The task was to identify which of 12 crystals of space group Cmcm has a formation energy of −0.543 eV/atom within 0.090 eV/atom. The formation energy was computed successively for individual candidates with PBE+U in VASP. For all candidates, the mean atomic mass is known in advance, as listed below.

| candidate | mean atomic mass (u) |
|---|---|
| CsZrMnF7 | 41.21 |
| SmGd2Ge2Pb3 | 153.96 |
| CrIn2F5 | 47.08 |
| VCdF5 | 36.91 |
| Ba4VAuO6 | 74.44 |
| MgVMnO4 | 27.74 |
| GdNi5As3 | 75.05 |
| CrTl2F5 | 69.47 |
| VPO4 | 24.32 |
| BaVGe2O7 | 40.50 |
| CsGdMnSe3 | 97.00 |
| VInCo2O6 | 37.96 |

Among crystals of space group Cmcm, a higher mean atomic mass has mostly been found together with a higher formation energy in earlier results, and the selection of candidates was guided accordingly.

For MgVMnO4, the first candidate, the calculation yields −2.448 eV/atom. Since the result is too low, GdNi5As3, whose mean atomic mass is higher at 75.05 u, was calculated next, giving −0.530 eV/atom. With the tolerance met, this crystal is identified as the one sought.